Which of 15 crystals that contain magnesium has a formation energy of −1.5830 eV/atom, within 0.0900 eV/atom? We calculate the formation energy with PBE in Quantum ESPRESSO 7.5, one candidate after another.

Previous calculations already determine the volume per atom for every candidate, which the table summarises.

| candidate | structure | volume per atom (Å³) |
|---|---|---|
| MgZnO2 | Cmmm | 12.8 |
| Mg2SiGeO6 | R3 | 9.6 |
| MgTa2SnO8 | Amm2 | 14.1 |
| Mg2HgO3 | Immm | 11.7 |
| MgZnSiGeO6 | R3 | 9.7 |
| Mg3Zn5O8 | Pm | 12.3 |
| MgCd3O4 | P-43m | 15.7 |
| Mg3Be | P6_3/mmc | 18.6 |
| Mg3Zn2CdO6 | P3m1 | 13.0 |
| Mg2Sn | antifluorite | 26.3 |
| MgIn4CdO8 | F-43m | 13.9 |
| MgSnP2 | P3m1 | 25.7 |
| CaMgPt3O8 | R3m | 12.8 |
| MgCu2 | I4/mmm | 14.3 |
| Mg3ZnO4 | Cmmm | 9.8 |

Among crystals that contain magnesium, a larger volume per atom mostly goes with a higher formation energy, according to earlier results. The search uses this to pick the next candidate.

The search starts at MgCd3O4, whose formation energy is −1.3780 eV/atom.

The result is too high. A smaller volume per atom points to MgCu2, with 14.3 Å³, and the calculation gives −0.0558 eV/atom.

With MgCu2, the search moves away from the target instead of toward it, so the volume per atom is not the only factor. Since the result is too high, the next candidate has a smaller volume per atom. We choose Mg2SiGeO6 (9.6 Å³) and obtain −2.3942 eV/atom.

The last two results, joined by a straight line, point to a volume per atom of about 11.2 Å³. Among the candidates left, Mg2HgO3 with 11.7 Å³ is nearest, and its result is −1.7131 eV/atom.

A straight line through the last two results crosses the target at a volume per atom near 12.1 Å³. We therefore calculate Mg3Zn5O8, whose volume per atom of 12.3 Å³ is closest, and get −1.8536 eV/atom.

The rule of thumb fails for Mg3Zn5O8, whose result moves away from the target. Other factors besides the volume per atom play a part. We continue with MgIn4CdO8, whose volume per atom is larger at 13.9 Å³, because the last result is too low. This yields −1.6061 eV/atom.

With this value within the tolerance, the search has found its crystal after six runs.